Which of the crystals that contain caesium reaches a given minimum direct gap

To find a crystal with a minimum direct gap of 6.39 eV, within 0.30 eV, candidates from a set of 10 crystals that contain caesium are calculated one by one. The calculations use PBEsol in Quantum ESPRESSO. The calculations use structures that had first been relaxed with LDA.

Below, the candidates are listed with their mean atomic mass, which did not need to be calculated for the search.

| candidate | structure | mean atomic mass (u) |
|---|---|---|
| Cs4VTlP4 | I222 | 91.09 |
| Cs2KYF6 | Fm-3m | 50.78 |
| Cs2Zn3SN2 | P6/mmm | 65.25 |
| Cs2CdSe2O6 | R-3m | 57.47 |
| Cs2LiYF6 | Fm-3m | 47.57 |
| Cs2NaYF6 | Fm-3m | 49.17 |
| Cs2RbYF6 | Fm-3m | 55.42 |
| Cs2Nb2I3Br3 | Amm2 | 107.20 |
| Cs2Zn3TeN2 | P6/mmm | 77.20 |
| Cs2YAgF6 | Fm-3m | 57.66 |

Within crystals that contain caesium, previous results show an opposite trend between the two properties: as the mean atomic mass increases, the minimum direct gap mostly decreases. The next candidate is chosen with this in mind.

The search starts with Cs2Zn3SN2, whose minimum direct gap turns out to be 0.66 eV.

Too low, so the next choice is Cs2LiYF6, whose mean atomic mass is lower (47.57 u). The result is 7.89 eV.

Drawing a straight line through the last two points gives a mean atomic mass of roughly 51.24 u for the target, and the nearest remaining candidate, Cs2KYF6 (50.78 u), yields 7.01 eV.

To bring the result down, the search picks a crystal with a higher mean atomic mass: Cs2CdSe2O6 (57.47 u). It gives 4.15 eV.

That is below the target. The next candidate therefore has a lower mean atomic mass: Cs2RbYF6, at 55.42 u, which gives 6.55 eV.

The search stops here, since this crystal is the one that was looked for.